I search for the biaxial strain in the (001) plane that gives CrMo2N3 (Cmc2_1) a volume per atom of 9.350 Å³ (tolerance 0.020 Å³), calculating with PBEsol in the unnamed plane-wave code. My calculations are restricted to -1.2, 0, +1.2 and +2.4 %, so the answer has to come from those runs.

Starting point: 0 %, giving 9.200 Å³. Stretching a crystal usually gives it more volume. With the current value too low, that points me to +2.4 %, and the run there gives 9.492 Å³. From a straight line through the last two runs the target should lie at about +1.2 %. At +1.2 %, the closest I can use, I get 9.346 Å³. That is within the tolerance, so I stop here after three runs.